Goal: an estimated Vickers hardness of 3.97 GPa, to within 0.10 GPa. The candidates are 12 crystals that contain arsenic. SevenNet-0 calculations in SevenNet are run for one at a time.

The mean nearest-neighbour distance of every candidate is known from earlier calculations. Here they are.

| candidate | mean nearest-neighbour distance (Å) |
|---|---|
| Ga4As3P (Amm2) | 2.4326 |
| GaIn6As7 (R3m) | 2.6362 |
| Al6SbAsP4 (Cm) | 2.4016 |
| Al5SbAs2P2 (R3m) | 2.4338 |
| Al6SbAs2P3 (C2) | 2.4232 |
| AlIn2As2P (I-4m2) | 2.5399 |
| Al3AsN2 (P3m1) | 1.9828 |
| Al2AsP (P3m1) | 2.4051 |
| In3As2P (C222_1) | 2.6129 |
| Al2Ga3Sb4As (Cm) | 2.6170 |
| GaAs (zinc blende) | 2.4904 |
| Al2SbAs (P-4m2) | 2.5480 |

We can use a trend here. Earlier results for crystals that contain arsenic show that the estimated Vickers hardness is mostly lower where the mean nearest-neighbour distance is larger. This points to the next candidate. Candidate one is Al2AsP. Its calculated estimated Vickers hardness is 5.39 GPa. Above target, so the search turns to a larger mean nearest-neighbour distance. Al2Ga3Sb4As has 2.6170 Å and gives 2.74 GPa. The linear estimate is a mean nearest-neighbour distance of about 2.5186 Å. Nearest among the rest is AlIn2As2P, with 2.5399 Å. Its result is 3.84 GPa. Too low. We move to a smaller mean nearest-neighbour distance and pick GaAs (2.4904 Å). The result is 3.99 GPa. With 3.99 GPa, GaAs meets the target. In total, four runs were made.